## Biaxial strain in the (0001) plane needed for a given in-plane stress in TiCd2GeO6 (R3)

This entry records a search for the biaxial strain in the (0001) plane at which TiCd2GeO6 (R3) attains an in-plane stress of 3.2 GPa to within 0.7 GPa, using PBE in VASP. For this question the available runs cover -2, -1, +1 and +2 % only.

The opening run is made at -2 % and comes out at -6.8 GPa. Given that more stretching needs more tensile stress, a result that is too low calls for a move toward -1 %. The run there gives -3.3 GPa.

By a linear estimate from the last two runs, the target should lie near +0.9 %. Using the closest available setting, +1 %, gives 3.2 GPa. With this the result falls inside the tolerance, so no further runs are needed.

The table that follows lists each of these runs in turn, in the order they were made.

| strain (%) | in-plane stress (GPa) |
|---|---|
| -2 | -6.8 |
| -1 | -3.3 |
| 1 | 3.2 |